Finding the shear strain between [001] and [100] at which MnNiPdPt (Pmmm) reaches a target mean nearest-neighbour distance

To find the shear strain between [001] and [100] that gives MnNiPdPt (Pmmm) a mean nearest-neighbour distance of 2.6383 Å (within 0.0050 Å), I ran a series of SevenNet-0 calculations in SevenNet. Only the following settings can be run: 0, +1.8, +3.6 and +5.4 %.

The first calculation is at 0 % and yields 2.6719 Å. At an end of the range, the first value was too high. There is nothing further out to try, so the search steps inward to +3.6 %, where the value is 2.6237 Å. Fitting a straight line to the last two runs gives roughly +2.5 %. Taking the nearest available setting, +1.8 %, the result is 2.6477 Å. No setting hits the target. The target of 2.6383 Å lies between the results for +1.8 % and +3.6 %, which are neighbouring settings, but neither result is within tolerance. The closest is +1.8 %, with 2.6477 Å. A straight line between the two results reaches the target at about +2.5 %.